We sought the share of In replaced by Al at which In4Sb3N (P-43m) had a volume per atom of 26.200 Å³, within 0.300 Å³, and answered the question with TPSS in VASP. Calculations could be performed at 0, 25, 50, 75 and 100 %, and at these settings alone.

At 0 %, the first calculation yielded 29.700 Å³. The first run used the extreme setting at one end of the available range, and its value was already too high. Only settings on one side of it could therefore bring the value down, and the next run used 50 %, which gave 26.044 Å³. This result met the target of 26.200 Å³ within the tolerance, which ended the search after two runs.